### Search among films that contain scandium for a target electron affinity

Which of 9 films that contain scandium has an electron affinity of 2.21 eV, within 0.05 eV? The electron affinity is calculated with SCAN in VASP, one candidate at a time. Before these calculations, each structure was relaxed with PBEsol. Values of the band gap, taken from earlier calculations, are listed for all candidates.

| candidate | crystal structure | film | band gap (eV) |
|---|---|---|---|
| Sc3AlN4(11-20) | R-3m | 7.8 Å | 0.5 |
| ScAlN2(110) | P4/mmm | 4.3 Å | 1.4 |
| Sc2GeTe4(100) | I-4m2 | 8.7 Å | 0.6 |
| Sc4AlN5(110) | C2/m | 8.8 Å | 1.0 |
| ScAl3O6(0001) | – | 9 Å, Sc at the surface | 2.2 |
| ScInN2(110) | P4/mmm | 11.4 Å | 0.3 |
| Sc3Al2N5(001) | Immm | 15.2 Å | 1.0 |
| Y2ScInN4(110) | P4mm | 11.9 Å | 1.3 |
| ScAlGaN3(110) | I4mm | 8.6 Å | 1.9 |

Among films that contain scandium, those with a larger band gap have mostly had a smaller electron affinity in earlier results, and the search uses this.

For ScAl3O6(0001), the first candidate, the electron affinity is 0.78 eV.

The result lies below the target, so Y2ScInN4(110) is tried next, as its band gap is smaller (1.3 eV). It gives 2.28 eV.

Drawing a straight line through the two most recent results points to a band gap of roughly 1.3 eV. Among the candidates left, ScAlN2(110) lies closest, at 1.4 eV, and its calculation returned 2.22 eV.

The result is within the tolerance. This crystal is the one sought, found after three runs.